Using r2SCAN+rVV10 in VASP, candidates among 11 crystals of three elements are calculated one by one until one has an effective hole mass within 0.04 mₑ of 1.29 mₑ. From earlier calculations, the candidates have the minimum direct gaps shown in the table.

| candidate | structure | minimum direct gap (eV) |
|---|---|---|
| CaH2O2 | P-3m1 | 4.879 |
| Al2SbAs | R3m | 0.887 |
| GaInS2 | Cm | 2.277 |
| MoTeSe | R3m | 1.366 |
| ZnSiN2 | R3m | 1.132 |
| Ge3PbS4 | Pm | 1.479 |
| BePbS2 | P-6m2 | 1.389 |
| MoTeSe | P-6m2 | 0.550 |
| Ge4Te3Se | Pmc2_1 | 0.614 |
| W3MoSe8 | P-6m2 | 1.306 |
| Cd5TeSe4 | I-4m2 | 0.859 |

For crystals of three elements, earlier results suggest that a larger minimum direct gap mostly comes with a larger effective hole mass. The candidates are picked with this in mind.

First comes GaInS2. Its effective hole mass is 0.44 mₑ. Since the value is too low, the search moves to a larger minimum direct gap. The choice is CaH2O2 (4.879 eV), which gives 1.27 mₑ. Match found. The search is complete after two runs.